The question is at what biaxial strain in the (010) plane the density of NaMnO2 (P2/c) reaches 4.152 g/cm³, to within 0.009 g/cm³. It is answered by calculations with SevenNet-l3i5+D3(BJ) in SevenNet 0.13.0. Worth bearing in mind that runs are limited to -2.4, -1.6, -0.8 and 0 %.

A first calculation at −0.8 % comes out at 4.176 g/cm³. Current result too high. Physically, stretching a crystal usually lowers its density. That points towards 0 %, which returns 4.130 g/cm³. Search ends without a match. The target of 4.152 g/cm³ falls between the results for −0.8 % and 0 %, adjacent settings, and both miss by more than the tolerance. Best available: 0 %, giving 4.130 g/cm³. Linear interpolation puts the target at roughly −0.38 %.